Which strain along [11-20] under uniaxial stress gives Zn8TeS7 (P3m1) the wanted volume per atom

The question was at which strain along [11-20] under uniaxial stress the volume per atom of Zn8TeS7 (P3m1) reached 21.403 Å³, within 0.010 Å³. We answered it with MACE-MPA-0 calculations in MACE 0.3.16. The answer had to come from runs at -1.2, 0, +1.2 and +2.4 %. Those were the only settings allowed.

The first run was at 0 %. It gave 21.209 Å³. So far the result was too low. It is known that stretching a crystal usually gives it more volume. That pointed to +2.4 % as the next setting. The run gave 21.401 Å³. The result was close enough to the target of 21.403 Å³. The search ended after two runs.